This entry searches 15 films with (11-20) faces for an ionisation energy of 5.33 eV, allowing a deviation of 0.10 eV. Each candidate is calculated separately with HSE06@PBE in GPAW 26.7.0. Before these calculations, the structures were relaxed with a different method, PBE. Previous calculations have established the band gap of all candidates. The values are collected in the table that follows.

| candidate | crystal structure | film | band gap (eV) |
|---|---|---|---|
| SiGe(11-20) | R3m | 13.9 Å, H-capped | 1.4 |
| Al2SbAs(11-20) | R3m | 10.6 Å | 1.1 |
| AlGaO3(11-20) | R-3 | 7.4 Å | 3.9 |
| BeTe(11-20) | wurtzite | 12.0 Å | 3.0 |
| CdPbTeSe(11-20) | R3m | 4.4 Å | 2.7 |
| GaAlN2(11-20) | P3m1 | 9.5 Å | 3.5 |
| GaBPN(11-20) | R3m | 8.0 Å | 1.7 |
| KBrO3(11-20) | R3m | 6.0 Å | 6.3 |
| CdS(11-20) | wurtzite | 12.6 Å | 2.5 |
| Ca2NCl(11-20) | P-3m1 | 5.4 Å | 1.3 |
| CdMoSnO6(11-20) | P312 | 10.7 Å | 3.8 |
| BaSrF4(11-20) | R-3m | 6.5 Å | 7.2 |
| AgSbTeSe(11-20) | P3m1 | 8.5 Å | 1.4 |
| KNaCl2(11-20) | R-3m | 8.5 Å | 5.6 |
| AlGaInP3(11-20) | P3m1 | 6.0 Å | 1.3 |

The selection is guided by a trend found earlier for films with (11-20) faces: those with a larger band gap tend to have a higher ionisation energy.

1. For CdS(11-20), the first candidate, the calculation yields 6.73 eV.
2. Being too high, this result points to a crystal with a smaller band gap. The choice falls on Al2SbAs(11-20) (1.1 eV), which yields 5.29 eV.

This crystal therefore meets the requirement, and the search ends.